Sought is the biaxial strain in the (001) plane at which Rb2SnI6 (Fm-3m) has an in-plane stress of -0.25 GPa, within 0.02 GPa. Calculations with PBE in VASP are used. Results can be obtained at -2.4, -1.2, +1.2 and +2.4 % and at no intermediate or additional settings.

At +2.4 %, a value of 0.18 GPa is obtained. It is known that more stretching needs more tensile stress. With the current value too high, -1.2 % was therefore chosen next, and -0.13 GPa was obtained. The linear estimate based on the last two runs is -2.6 %. Taking the nearest available setting, -2.4 %, yields -0.26 GPa. With this, -0.25 GPa is matched within the tolerance after three runs, and the search is closed.